Search over 12 films with (11-20) faces. Target surface energy: 0.44 J/m² within 0.03 J/m². Each candidate is a separate MACE-MPA-0 calculation in MACE.

For each candidate, the mean nearest-neighbour distance is already known from earlier calculations. The values are:

| candidate | crystal structure | film | mean nearest-neighbour distance (Å) |
|---|---|---|---|
| Ag2O(11-20) | CdI2 type | 6.2 Å | 2.2519 |
| BaHfO2(11-20) | R3m | 3.7 Å | 2.1092 |
| Ni2SbTe2(11-20) | P6_3/mmc | 5.8 Å | 2.4974 |
| Ga2InAs3(11-20) | P3m1 | 4.2 Å | 2.4753 |
| CoPtO2(11-20) | R-3m | 4.3 Å | 1.9111 |
| RbYS2(11-20) | R-3m | 4.1 Å | 2.7885 |
| BaMgC2O6(11-20) | R-3m | 10.1 Å | 1.5147 |
| CoRh(11-20) | R-3m | 5.2 Å | 2.4959 |
| Al3Ga2SbAs4(11-20) | R3m | 6.1 Å | 2.4656 |
| Cd4HgS5(11-20) | R3m | 6.2 Å | 2.5248 |
| SnPb(11-20) | R-3m | 5.1 Å | 3.2302 |
| SrGeTeO6(11-20) | P312 | 7.6 Å | 1.9398 |

Among films with (11-20) faces, a larger mean nearest-neighbour distance mostly goes with a lower surface energy. This is known from earlier results. The search uses it to pick candidates.

First: Ni2SbTe2(11-20). Result: 0.75 J/m².

The result is above the target. RbYS2(11-20) has a larger mean nearest-neighbour distance (2.7885 Å) and is tried next. It gives 0.42 J/m².

The target was 0.44 J/m². This crystal meets it. No further candidates are needed.